Calculations at the MEAM level in LAMMPS are used here to find at which biaxial strain in the (001) plane the density of MnFeCoNi5 (Pmm2) equals 8.49 g/cm³, within 0.01 g/cm³. We can run the calculations at -0.5, 0, +0.5 and +1 %, and at no other settings.

Starting at +1 %, the calculation gives 8.46 g/cm³.

Our value at this stage is too low, and stretching a crystal usually lowers its density. The next setting is therefore +0.5 %, with a result of 8.49 g/cm³. Being within the tolerance, this result concludes the search.